# Target work function of ZrTe (Pnma): determination of the required thickness of a film with (001) faces

At which thickness of a film with (001) faces does the work function of ZrTe (Pnma) come to 3.776 eV, within 0.010 eV? This is answered by PBE calculations carried out in Quantum ESPRESSO. The settings available for runs are limited to 3.5, 7, 10.5 and 14 Å.

At 3.5 Å, a value of 4.037 eV is obtained.

With the end of the range already tried and found too high, the remaining settings all lay on one side. Of these, 7 Å was chosen next. It gave 3.822 eV.

The direction was right, but the change was too small. At 14 Å, further on, 3.745 eV is obtained.

Between 7 Å and 14 Å the target is crossed. At 10.5 Å, which lies in between, 3.781 eV is obtained.

The search ends at 10.5 Å, where 3.781 eV is obtained, meeting the target of 3.776 eV after four runs.